Using rSCAN in GPAW, we look through 14 crystals that contain aluminium one by one for an effective hole mass of 0.47 mₑ, within 0.06 mₑ. Structures were not relaxed in these runs but taken from a prior relaxation with PBE. The minimum direct gap of each candidate is already known from earlier calculations and is listed below.

<table>
<tr><th>candidate</th><th>minimum direct gap (eV)</th></tr>
<tr><td>AlGaInN3 (P3m1)</td><td>1.11</td></tr>
<tr><td>Al5InP6 (Cm)</td><td>2.26</td></tr>
<tr><td>AlGaInP3 (Imm2)</td><td>1.76</td></tr>
<tr><td>Al2InBN4 (Pm)</td><td>2.41</td></tr>
<tr><td>AlGaCu2Se4 (I-4)</td><td>0.76</td></tr>
<tr><td>Al2SbAs (P-4m2)</td><td>1.03</td></tr>
<tr><td>Al4AsP3 (P-43m)</td><td>1.63</td></tr>
<tr><td>Li2Al2SiGe3O12 (P1)</td><td>4.40</td></tr>
<tr><td>AlIn2As2P (Cm)</td><td>0.89</td></tr>
<tr><td>Al2GaBN4 (Pm)</td><td>4.14</td></tr>
<tr><td>AlGaO3 (R-3)</td><td>4.55</td></tr>
<tr><td>AlGaBN3 (P3m1)</td><td>3.77</td></tr>
<tr><td>AlCuS2 (I-42d)</td><td>2.09</td></tr>
<tr><td>Al5BP6 (Cm)</td><td>1.46</td></tr>
</table>

Previous results for crystals that contain aluminium point to a trend: a larger minimum direct gap mostly comes with a larger effective hole mass. The search follows this trend.

For Li2Al2SiGe3O12, the first candidate, the calculated effective hole mass is 2.40 mₑ. Too high, then, so we look for a smaller minimum direct gap and pick AlGaCu2Se4 (0.76 eV). The result is 0.30 mₑ. The last two results, taken on a straight line, reach the target at a minimum direct gap of approximately 1.05 eV. The candidate closest to this value is Al2SbAs (1.03 eV), for which the result is 0.21 mₑ. Against the rule of thumb, Al2SbAs ends up further from the target. The minimum direct gap is therefore only part of the picture, and the search continues. Since the value is too low, a crystal with a larger minimum direct gap comes next. That is Al4AsP3, at 1.63 eV, and it yields 0.33 mₑ. From a straight line through the last two results, the minimum direct gap we want is about 2.33 eV. The nearest remaining candidate is Al5InP6 (2.26 eV), giving 0.43 mₑ. This is the crystal in question, found after five runs.